## Searching crystals of space group P4/nmm for a chosen density

The search ran over 12 crystals of space group P4/nmm, looking for a density of 8.356 g/cm³ within 0.200 g/cm³. Candidates were calculated one after another with r2SCAN+rVV10 in VASP. What we knew going in was the mean atomic mass of each candidate, shown below.

\begin{tabular}{lr}
\hline
candidate & mean atomic mass (u) \\
\hline
PbIF & 118 \\
ZnSe & 72 \\
NaMgAs & 41 \\
CdPbO2 & 88 \\
NiSe & 69 \\
CuO & 40 \\
PbSe & 143 \\
ScHfSn & 114 \\
SnPbF4 & 67 \\
KMnSb & 72 \\
BaHCl & 58 \\
SrSnBr4 & 88 \\
\hline
\end{tabular}

Earlier work on crystals of space group P4/nmm had shown that a higher mean atomic mass mostly meant a higher density, so we chose accordingly. The first candidate was SrSnBr4, and its density came out as 4.668 g/cm³. The value was too low. Next came PbSe, a crystal with a higher mean atomic mass (143 u), and it gave 8.344 g/cm³. We stopped at PbSe, with 8.344 g/cm³, close enough to 8.356 g/cm³ and reached after two runs.